It is to be determined which of 12 crystals that contain chlorine reaches an effective hole mass of 1.26 mₑ, with a tolerance of 0.05 mₑ. The calculations are run one candidate at a time in FLEUR MaX-R8.1, with LDA. All structures had been relaxed beforehand, with PBEsol.

The band gap of each candidate, known from earlier calculations, is listed in the table below.

| candidate | structure | band gap (eV) |
|---|---|---|
| Cs2SnPbCl6 | P4/mmm | 1.050 |
| Li4ClF3 | Pm-3m | 7.254 |
| PbCl2 | fluorite | 3.116 |
| AgCl | wurtzite | 0.891 |
| CaCl2 | fluorite | 4.511 |
| Na4MgCdCl8 | P2/m | 3.781 |
| BaCl2 | fluorite | 5.273 |
| LiCl | wurtzite | 5.559 |
| SrCl2 | fluorite | 4.992 |
| Cs2SnPbBr3Cl3 | Cmmm | 0.705 |
| Na2BrCl | P4/mmm | 4.253 |
| SrClF | P4/nmm | 5.584 |

The candidates were chosen with the help of a trend seen in earlier results for crystals that contain chlorine: where the band gap is larger, the effective hole mass is mostly larger as well.

The first candidate is SrCl2, for which 1.00 mₑ is obtained.

Since the value is too low, a larger band gap is looked for. SrClF (5.584 eV) is chosen and gives 1.41 mₑ.

The linear estimate from the last two results is a band gap of about 5.367 eV. The remaining candidate nearest to that is BaCl2, at 5.273 eV, and it gave 1.13 mₑ.

With the result below the target, LiCl is calculated next, as its band gap of 5.559 eV is larger. This yields 1.26 mₑ.

LiCl meets the target with 1.26 mₑ, after four runs.